Which of these 11 crystals that contain barium has an electronic permittivity of 2.835, give or take 0.100? We go through them one by one, computing the electronic permittivity with LDA in VASP 6.6.1.

Earlier calculations provide the minimum direct gap for all of the candidates, collected in this table:

| candidate | structure | minimum direct gap (eV) |
|---|---|---|
| Ba2CaMoO6 | I4/m | 2.30 |
| BaTiO3 | R3m | 2.30 |
| BaS | rock salt | 1.94 |
| BaClF | half-Heusler | 5.82 |
| BaAgTeF | P4/nmm | 1.59 |
| BaCaCl2F2 | P4mm | 4.76 |
| BaS | zinc blende | 3.19 |
| BaHI | P4/nmm | 2.21 |
| BaSrHfTiO6 | Pmm2 | 2.53 |
| BaSrTiSnO6 | Pmm2 | 3.15 |
| Ba2ScTaO6 | Fm-3m | 3.07 |

For crystals that contain barium, earlier results show that the minimum direct gap and the electronic permittivity mostly move in opposite directions, with a larger minimum direct gap going along with a lower electronic permittivity, and that guides the search. First up is Ba2CaMoO6, which gives 4.935. The value lies above the target. A crystal with a larger minimum direct gap should help, so BaCaCl2F2 (4.76 eV) is next, giving 3.229. A straight line through the last two results puts the target at a minimum direct gap of about 5.33 eV. Among the candidates left, BaClF comes nearest with 5.82 eV, and it gives 2.789. So the search stops here, since this crystal is the one we were after, found after three runs.